The aim of this search is to find which of 11 point defects in crystals that contain lutetium has a defect formation energy of 15.31 eV, within 0.50 eV. The defect formation energy is calculated with PBE in the unnamed code for one candidate at a time.

For each candidate, the outward shift of the neighbours is already known from earlier calculations. These values are listed below.

| candidate | crystal structure | defect | mean outward shift of neighbours (Å) |
|---|---|---|---|
| LuGaIn2O6 | R3 | Ga vacancy, cell of 39 atoms | 0.26 |
| NaLuSeS | I4_1md | S-on-Se antisite, cell of 32 atoms | −0.05 |
| LuScSi2O7 | C2 | Si vacancy, cell of 32 atoms | 0.26 |
| La2Lu2Y2O9 | P3m1 | Lu-on-La antisite (site 2 of 2), cell of 45 atoms | −0.12 |
| LuCu5 | F-43m | Cu-on-Lu antisite, cell of 24 atoms | −0.08 |
| LaLuRh6B4 | P6/mmm | Rh vacancy, cell of 35 atoms | 0.01 |
| LuScTa2O8 | C2 | O vacancy (site 2 of 4), cell of 23 atoms | −0.02 |
| LuRu2Si2 | I4/mmm | Ru-on-Lu antisite, cell of 25 atoms | −0.01 |
| LuMnCoSi2 | I-4m2 | Co vacancy, cell of 24 atoms | −0.08 |
| LuHS | P4/nmm | S vacancy, cell of 23 atoms | −0.01 |
| LuYAl2O6 | Imm2 | Al vacancy, cell of 39 atoms | 0.12 |

Earlier results suggest a useful rule for point defects in crystals that contain lutetium: where the outward shift of the neighbours is larger, the defect formation energy is mostly higher as well. The search followed this rule in choosing candidates. The first calculation is made for the S-on-Se antisite in NaLuSeS and gives −0.36 eV. As this is below the target, the next candidate is the Si vacancy in LuScSi2O7, whose outward shift of the neighbours of 0.26 Å is larger. Its calculation yields 14.96 eV. Since this lies within the tolerance, the crystal in question is the one sought, and the search stops after two runs.